### Locating a target minimum optical phonon frequency among crystals of space group Pmmn

Using PET-OMat-S in UPET, candidates from 14 crystals of space group Pmmn are calculated one after another to find a minimum optical phonon frequency of 62.38 cm⁻¹, within 3.00 cm⁻¹.

The table below lists the bulk modulus for each candidate, taken from earlier calculations.

\begin{tabular}{lr}
\hline
candidate & bulk modulus (GPa) \\
\hline
WSiGe & 186 \\
HfVNi4 & 173 \\
CoCu & 166 \\
Li2VAlO4 & 113 \\
ScInN2 & 177 \\
WMoSi4 & 209 \\
CuAg & 109 \\
Ni3Pd & 186 \\
Co3Ag & 147 \\
TaVNi4 & 203 \\
NbVNi4 & 196 \\
Ni3Ru & 188 \\
NiCu2Sn & 126 \\
Cu3Pb & 70 \\
\hline
\end{tabular}

Guiding the choice is a trend seen in earlier results for crystals of space group Pmmn, where a higher bulk modulus mostly goes with a higher minimum optical phonon frequency.

The first candidate is NbVNi4, with a minimum optical phonon frequency of 99.63 cm⁻¹.

Since the result is above the target, the next candidate has a lower bulk modulus. The choice is NiCu2Sn (126 GPa), which gives 83.58 cm⁻¹.

The value lies above the target, so the search turns to a lower bulk modulus and takes CuAg, at 109 GPa. This gives 63.95 cm⁻¹.

Its value matches the target of 62.38 cm⁻¹ within the tolerance, so the search ends here.